Let's find, for CoCuAu (P3m1), the pressure at which the lattice parameter c is 12.940 Å, allowing 0.010 Å either way. The calculations are done with PET-OMat-S in UPET 0.3.1. The runs available to us cover 0, 2.5, 5, 7.5 and 10 GPa, and nothing in between.

The first run, at 5 GPa, gives 12.789 Å. With the value too low, and given that pressure usually shortens the lattice parameters, the next setting to try is 0 GPa. It gives 12.947 Å.

Close enough to 12.940 Å, and the search ends after two runs. An interpolation between the runs gives about 0.22 GPa as the setting for exactly 12.940 Å.